The aim is to identify, among 12 crystals of space group R-3m, one with a basal-plane thermal expansion coefficient at 300 K of 12.6 ×10⁻⁶/K within 1.0 ×10⁻⁶/K, and to this end the candidates are calculated one at a time with PET-OMAD-S in UPET 0.3.1. The table below gives the bulk modulus of the candidates, taken from earlier calculations.

| candidate | bulk modulus (GPa) |
|---|---|
| NaTlO2 | 77.71 |
| KScO2 | 101.93 |
| K3Cu3P2 | 28.18 |
| Ca2PI | 33.73 |
| LuTlSe2 | 40.62 |
| NaScSe2 | 44.98 |
| K4HgP2 | 17.50 |
| LiSbTe2 | 30.26 |
| Li3Ga2 | 38.55 |
| NaTiS2 | 63.54 |
| K4ZnP2 | 17.67 |
| HfTaC2 | 268.34 |

Earlier results for crystals of space group R-3m show that those with a higher bulk modulus mostly have a smaller basal-plane thermal expansion coefficient at 300 K, and this trend guides the choice of candidates.

The search opens with NaTlO2, for which the basal-plane thermal expansion coefficient at 300 K comes to 14.4 ×10⁻⁶/K.

Since this is too high, a crystal with a higher bulk modulus is taken next: KScO2, with a bulk modulus of 101.93 GPa, which gives 12.3 ×10⁻⁶/K.

It follows that this is the crystal being looked for, found after two runs.